Search among crystals that contain aluminium for a target effective electron mass

Which of 14 crystals that contain aluminium has an effective electron mass of 0.42 mₑ, within 0.03 mₑ? The effective electron mass is calculated with r2SCAN in VASP, one candidate at a time. From previous calculations, the minimum direct gap of each candidate is as follows.

```
candidate     structure  minimum direct gap (eV)
Al2Ga2InP5          R3m                     1.62
Sc2AlN3           P-3m1                     2.28
LaAl2InO6           R32                     2.56
Al3Ga2In2Sb7      I-4m2                     0.81
AlGaB4N6             Pm                     3.45
La3AlO6              Cm                     3.67
AlGa5As6             Cm                     1.07
AlCuNF             P3m1                     1.62
LaLuScAlO6           R3                     4.42
MgAl2N2F2         F-43m                     1.58
YAlIn2N4             Pm                     1.35
Al3B3SbP2N3        P31m                     0.88
Hf2AlPt2Sb        I-42d                     1.15
Al4SbAs2P           I-4                     1.45
```

Earlier results for crystals that contain aluminium show that those with a larger minimum direct gap mostly have a larger effective electron mass. Used this to choose the next candidate. The first crystal calculated is La3AlO6, giving 0.75 mₑ. Going to a smaller minimum direct gap because the value is too high: Sc2AlN3, minimum direct gap 2.28 eV, result 0.33 mₑ. The last two results, joined by a straight line, meet the target at a minimum direct gap of about 2.58 eV. Of the remaining crystals, LaAl2InO6 (2.56 eV) is closest. It gives 0.38 mₑ. Result below target. Next candidate AlGaB4N6, whose minimum direct gap of 3.45 eV is larger. It gives 0.42 mₑ. This is the crystal sought (target 0.42 mₑ). Search stopped after four runs.